Pd3PtSi4 (Pm): solving for the biaxial strain in the (010) plane that yields a given mean nearest-neighbour distance

We want to find the biaxial strain in the (010) plane at which Pd3PtSi4 (Pm) has a mean nearest-neighbour distance of 2.459 Å, give or take 0.002 Å. The runs use PBE in VASP. The set of settings that can be run is fixed to 0, +1.2, +2.4 and +3.6 %.

Our first setting is 0 %, which gives 2.449 Å. So far the value is too low, and stretching a crystal usually moves its atoms apart. That points to +2.4 % as the next setting, and it gives 2.469 Å. From the last two runs, a linear estimate lands at about +1.2 %. The closest setting we have is +1.2 %. There the value is 2.460 Å. This is within the tolerance of the target, so the search stops here.